## Among crystals of space group P3m1, a crystal with the wanted elastic constant C44

Goal: find, among 13 crystals of space group P3m1, a crystal whose elastic constant C44 is 49.3 GPa give or take 3.0 GPa. Method: PET-OMat-S, code: UPET, one crystal per run. Earlier calculations give the volume per atom for each candidate, as listed below.

| candidate | volume per atom (Å³) |
|---|---|
| KNaGe7 | 22.6 |
| Co2Pt2SiGe | 14.0 |
| In2CS | 21.4 |
| GaBPN | 12.0 |
| TaWN | 12.8 |
| HfNbAlN3 | 10.5 |
| CoAgAu4Sn6 | 22.6 |
| NbCrN2 | 12.0 |
| Cu5Pd4Sn3 | 15.4 |
| MnCuPt | 14.1 |
| Mg3Zn5SeS7 | 21.7 |
| TiWSiC3 | 12.3 |
| NiSnN2 | 13.1 |

Earlier results tell us that for crystals of space group P3m1, the elastic constant C44 is mostly lower when the volume per atom is larger. That guides the choice here.

The first candidate is Mg3Zn5SeS7. Its elastic constant C44 comes out as 21.2 GPa.

The result is below the target. We move to a smaller volume per atom and pick In2CS (21.4 Å³), which gives 23.1 GPa.

That is too low, so next we take a crystal with a smaller volume per atom: Cu5Pd4Sn3, whose volume per atom is 15.4 Å³. It gives 13.1 GPa.

This goes against our rule of thumb: Cu5Pd4Sn3 took us away from the target. So the volume per atom is only a rough guide, and the search goes on. Since we fell short, we look for a smaller volume per atom. HfNbAlN3, at 10.5 Å³, gives 153.4 GPa.

Drawing a straight line through the last two points, we expect the target near a volume per atom of 14.1 Å³. So we take MnCuPt (14.1 Å³) and get 49.2 GPa.

That meets the target of 49.3 GPa within the tolerance, and the search stops here.